For Hf4CoIr3Sb4 (P-43m), the strain along [111] under uniaxial stress is sought at which the transverse strain equals 0.5 % within 0.1 %. The search uses r2SCAN as implemented in VASP. Runs may be carried out at -3, -1.5, +1.5 and +3 %, and at no other settings.

The search begins at +3 %, where the value is -0.8 %. The value so far is too low. Since a crystal that is stretched in one direction usually shrinks across it, the next setting lies on the side this indicates, and +1.5 % gives -0.4 %.

The last two points, joined by a straight line, meet the target at around -1.9 %. Taking the nearest available setting, -1.5 %, the result is 0.4 %. The target is reached to within tolerance, and the search ends.